The biaxial strain in the (11-20) plane at which the mean nearest-neighbour distance of Al3SbAs2 (P3m1) reaches 2.480 Å, within 0.003 Å, is sought by calculations with PBEsol in SIESTA. The available settings are limited to -4.5, -3, -1.5 and 0 %.

A value of 2.439 Å results from the initial run at -4.5 %. The value obtained so far is too low. Since stretching a crystal usually moves its atoms apart, -1.5 % was run next, and 2.478 Å was obtained. With this, 2.480 Å is reached within the tolerance, and no further setting is tried.